Problem: at which pressure does the mean nearest-neighbour distance of Si3N4 (P6_3/m) reach 1.708 Å, to within 0.004 Å? This is answered by calculations with PBEsol in VASP 6.6.1. Restrict the search to 0, 5, 10 and 20 GPa, since these are the only settings at which runs can be carried out.

At 10 GPa the result is 1.715 Å. At present the value is too high. It is known that pressure usually brings the atoms closer together, so the search moves to 20 GPa. This gives 1.697 Å. The target of 1.708 Å falls between the results for 10 GPa and 20 GPa, which are adjacent settings, yet neither result is within the tolerance. We therefore report the closest, 10 GPa, at 1.715 Å. Linear interpolation between the two places the target at roughly 13.9 GPa.